Our aim was to identify, among 13 films that contain arsenic, a crystal with an ionisation energy of 5.727 eV to within 0.040 eV. Each candidate's ionisation energy was calculated in turn with r2SCAN+D3(BJ) in GPAW. Before these calculations, the crystal structures had been relaxed with PBE. As a starting point, the band gap of each candidate, obtained in earlier calculations, is given in the table below.

<table>
<tr><th>candidate</th><th>crystal structure</th><th>film</th><th>band gap (eV)</th></tr>
<tr><td>GaAlAs2(11-20)</td><td>–</td><td>10 Å, As at the surface</td><td>1.15</td></tr>
<tr><td>Cd2AsCl(11-20)</td><td>P3m1</td><td>4.5 Å</td><td>2.10</td></tr>
<tr><td>Al5Ga5As6P4(11-20)</td><td>–</td><td>10 Å, P at the surface</td><td>1.15</td></tr>
<tr><td>AlGaSbAs(11-20)</td><td>P3m1</td><td>8.5 Å</td><td>1.44</td></tr>
<tr><td>Ga4SbAsP2(11-20)</td><td>–</td><td>8 Å, As at the surface</td><td>1.50</td></tr>
<tr><td>AlB2AsP2(11-20)</td><td>P3m1</td><td>3.5 Å</td><td>1.80</td></tr>
<tr><td>GaInAs2(11-20)</td><td>P3m1</td><td>8.4 Å</td><td>1.44</td></tr>
<tr><td>GaInAsP(11-20)</td><td>P3m1</td><td>8.3 Å</td><td>1.74</td></tr>
<tr><td>LiBeAs(100)</td><td>P4/nmm</td><td>7.5 Å</td><td>1.65</td></tr>
<tr><td>Al5Ga5Sb4As6(11-20)</td><td>–</td><td>10 Å, Sb at the surface</td><td>0.65</td></tr>
<tr><td>AlGa2As3(010)</td><td>Imm2</td><td>18.3 Å</td><td>1.26</td></tr>
<tr><td>Al3AsP2(100)</td><td>Pmn2_1</td><td>3.9 Å</td><td>2.49</td></tr>
<tr><td>GaIn2As3(11-20)</td><td>P3m1</td><td>8.6 Å</td><td>1.17</td></tr>
</table>

The selection was guided by the trend seen earlier for films that contain arsenic, in which a larger band gap mostly comes with a higher ionisation energy. We began with LiBeAs(100) and obtained an ionisation energy of 4.310 eV. Since the value lay below the target, the next candidate was Al3AsP2(100), which has a larger band gap of 2.49 eV, and its calculation returned 6.161 eV. Following a straight line through the previous two results, we looked for a band gap near 2.29 eV. The best match left was Cd2AsCl(11-20), with 2.10 eV, and it gave 5.706 eV. This is the crystal that was sought, so the search ended here after three runs.